Which strain along [001] under uniaxial stress brings the volume per atom of Ba2SnO4 (I4/mmm) to 16.512 Å³? We accept anything within 0.010 Å³. To find out, we run rigid-ion Morse in LAMMPS. There are runs at -0.8, 0, +0.8 and +1.6 %. Those are the only settings we can use.

We start at 0 %. The result is 16.361 Å³. The value came out too low. What we know is that stretching a crystal usually gives it more volume. So +1.6 % is the sensible next step. It gives 16.513 Å³. This meets the target 16.512 Å³ within the tolerance. No more runs are needed.